Identification of a crystal with a specified maximum zone-centre phonon frequency without LO shift among crystals that contain magnesium

From a set of 11 crystals that contain magnesium, a crystal with a maximum zone-centre phonon frequency without LO shift of 498.91 cm⁻¹, allowing a deviation of 10.00 cm⁻¹, is to be found. Each candidate is calculated individually in SevenNet at the SevenNet-l3i5 level.

The bulk modulus of each candidate, known from earlier calculations, is listed below.

```
candidate,structure,bulk modulus (GPa)
MgHfInC,P-6m2,72.3
MgZrInC,P-6m2,61.5
MgSc4ZnO8,F-43m,141.0
MgHg3Se2S2,R3m,45.0
Mg2GeSnSe6,R3,53.2
Mg4MnS5,P3m1,57.0
Mg2Sn2SeS3,Cm,32.2
MgZnTe2,P3m1,37.6
MgZn2CdO4,Amm2,103.2
Sr3MgNb2O9,P-3m1,133.0
Mg2Cd3Te4Se,Cm,35.0
```

The choice of candidates is guided by earlier results for crystals that contain magnesium, in which a higher bulk modulus mostly goes with a higher maximum zone-centre phonon frequency without LO shift.

The first candidate is Sr3MgNb2O9, for which a maximum zone-centre phonon frequency without LO shift of 810.89 cm⁻¹ is obtained. The last result exceeds the target. A candidate with a lower bulk modulus is therefore calculated: MgHfInC (72.3 GPa), which yields 505.74 cm⁻¹. With this result inside the tolerance, the crystal is identified as the one sought, after two runs.